# Ba2LaTaO6 (R-3): finding the pressure that gives the wanted lattice parameter a

Aim: find the pressure at which Ba2LaTaO6 (R-3) has a lattice parameter a of 6.07 Å, within 0.01 Å. The runs use PBE in VASP 6.6.1. Worth bearing in mind that runs are limited to 0, 4, 8 and 16 GPa.

We begin at 0 GPa, which gives 6.20 Å. Current result too high. Physically, pressure usually shortens the lattice parameters. That points towards 8 GPa, which returns 6.10 Å. That step helped but fell short, and the next run goes on to 16 GPa. Result: 6.03 Å. Neither 8 GPa nor 16 GPa is close enough, although 6.07 Å lies between their results and no setting exists in between. The nearer of the two is 8 GPa, at 6.10 Å. A linear estimate gives roughly 11.4 GPa for the target.